**Finding the pressure that gives SrY2TiO6 (R32) a chosen mean nearest-neighbour distance**

At which pressure does the mean nearest-neighbour distance of SrY2TiO6 (R32) reach 2.0182 Å, to within 0.0009 Å? Calculations with PBEsol in Quantum ESPRESSO answer this. No setting other than 0, 2, 4 and 8 GPa can be run.

The first run, at 4 GPa, gives 2.0137 Å. So far the result is too low. It is known that pressure usually brings the atoms closer together. The search therefore moves to 2 GPa, which gives 2.0183 Å. The result is within the tolerance. The search is complete after two runs. Between the runs, an interpolation puts exactly 2.0182 Å at about 2.04 GPa.